The task is to find the biaxial strain in the (001) plane at which ZrSiO4 (I4_1/amd) has a volume per atom of 11.14 Å³. A deviation of 0.02 Å³ is allowed. Each run uses rigid-ion Morse in LAMMPS 22 Jul 2025. Only a fixed set of settings is available. These are -1.5, -0.75, 0, +0.75 and +1.5 %.

The first setting tried is 0 %. It yields 10.92 Å³. The result so far is too low. We know that stretching a crystal usually gives it more volume. So the next run uses +0.75 %. It gives 11.03 Å³. By a straight line through the last two points, the target lies at about +1.50 %. We run at +1.5 %, the nearest setting. This gives 11.15 Å³. The tolerance is met. The search took three runs in total.